## Matching a set formation energy: survey of crystals that contain phosphorus

Which of 11 crystals that contain phosphorus has a formation energy of -0.872 eV/atom, within 0.070 eV/atom? Candidates are calculated one by one, using PBE+U in VASP 6.6.1.

The candidates and their known mean atomic masses are listed below.

| candidate | structure | mean atomic mass (u) |
|---|---|---|
| BaV2P2O8 | P-3 | 33 |
| RbCoPO4 | R-3 | 34 |
| Mn3NiP4O16 | Pm | 25 |
| SrEu2AlP3 | Cmce | 73 |
| EuNi5AsP2 | Cmcm | 65 |
| Eu2Zn2P3 | C2/m | 75 |
| CsCoP3O9 | P1 | 31 |
| Fe2HgP2O8 | Fddd | 39 |
| GdIr2P2 | P3_221 | 121 |
| VMn2PO7 | Cm | 28 |
| Gd2Al2Pt6P | Amm2 | 143 |

For crystals that contain phosphorus, previous results indicate that the formation energy is mostly higher where the mean atomic mass is higher. The choice of the next candidate follows this trend.

1. We began with Fe2HgP2O8, which gives -2.070 eV/atom.
2. This is below the target, so a crystal with a higher mean atomic mass was chosen next: GdIr2P2, whose mean atomic mass is 121 u. It gives -0.909 eV/atom.

The result lies within tolerance of the target of -0.872 eV/atom, so the search closes with this crystal.